# Selection by minimum direct gap among crystals of four elements

Among 12 crystals of four elements, one with a minimum direct gap of 2.209 eV, within 0.100 eV, is sought. The minimum direct gap is calculated for one candidate at a time at the GLLB-SC level with GPAW 26.7.0. The crystal structures were not relaxed in these calculations but taken from a prior relaxation with r2SCAN. The candidates are listed below together with their known mean atomic masses.

```
candidate   structure  mean atomic mass (u)
ZnCd2WN4           Pc                  66.3
RbIn2AgBr8        P-1                  88.5
Cs2KAsI6        Fm-3m                 114.1
ZrHfPb2O6         R3m                  78.0
Ba2SrTi3O9     P4/mmm                  43.3
Ba2TlPCl2       P-6m2                  96.8
AlIn3AsP3        P3m1                  67.4
MgIn4HgS8       F-43m                  67.2
Ti2SnPbO6        P4mm                  51.8
Cs2SnI3Br3        R3m                 111.7
Hf2SiGeO8        Cmm2                  48.8
Rb2IBrO6          R3m                  47.4
```

Candidates are selected on the basis that, for crystals of four elements, earlier results mostly link a higher mean atomic mass with a smaller minimum direct gap. Ti2SnPbO6 is calculated first and gives 3.022 eV. As the result is too high, ZnCd2WN4 is calculated next, its mean atomic mass of 66.3 u being higher. It yields 2.722 eV. From a straight line through the two most recent results, a mean atomic mass of about 91.1 u is expected to meet the target. RbIn2AgBr8 (88.5 u) comes closest among those left and gives 2.188 eV. With this value, the target of 2.209 eV is reached, and this crystal was taken as the answer after three runs.